Target: a maximum zone-centre phonon frequency without LO shift of 243 cm⁻¹ for WMo (Cmmm), within 1 cm⁻¹. Setting: biaxial strain in the (010) plane. Method: PET-OMAD-S in UPET. Calculations are available only at -1.5, -0.75, 0, +0.75 and +1.5 %.

We start at 0 %. This gives 239 cm⁻¹.

Too low so far. With one run, the way is unclear. We test −0.75 %, which gives 244 cm⁻¹.

The tolerance is met, and the search ends here.